**Mean nearest-neighbour distance of IrRu (R-3m) as a function of shear strain between [0001] and [1-100]**

Runs with PBEsol in VASP 6.6.1 are used to find the shear strain between [0001] and [1-100] at which IrRu (R-3m) reaches a mean nearest-neighbour distance of 2.6786 Å. A deviation of up to 0.0010 Å is accepted. Runs are possible only at 0, +1.2, +2.4 and +3.6 %.

First run: at 0 %, the value is 2.6858 Å. The first run sat at the edge of the available settings. Its value came out too high. All remaining candidates lie on one side, and +2.4 % is next. It yields 2.6712 Å.

The last two runs, joined by a straight line, hit the target near +1.2 %. The closest available setting is +1.2 %, which gives 2.6788 Å. This result meets the target. The search stops after three runs.